## Setting the lattice parameter a of CaF2 (fluorite) by share of Ca replaced by Zn

Target: a lattice parameter a of 5.325 Å for CaF2 (fluorite), tolerance 0.020 Å. Variable: share of Ca replaced by Zn. Calculations: r2SCAN in the unnamed plane-wave code. Runs are available only at the following settings: 0, 25, 50, 75 and 100 %.

Starting at 0 %, the calculation gives 5.439 Å. The first run used an end setting of the range and the result was too high. Only settings on one side remain. The next run uses 25 %, which gives 5.327 Å. The result meets the target of 5.325 Å within tolerance. The search ends after two runs.